### Which biaxial strain in the (10-10) plane brings Ru (hcp) to the target minimum optical phonon frequency?

The aim is to find the biaxial strain in the (10-10) plane at which Ru (hcp) reaches a minimum optical phonon frequency of 201.3 cm⁻¹, to within 0.8 cm⁻¹. We use PET-OMat-S calculations, run in UPET 0.3.1. We can only run the calculation at -2.4, -1.6, -0.8 and 0 %.

At -0.8 %, the first run gives 195.2 cm⁻¹. The value is too low. With a single run we cannot yet tell the direction, so the next run is at -1.6 %, which gives 201.0 cm⁻¹. This is close enough to the target of 201.3 cm⁻¹, and the search ends after two runs.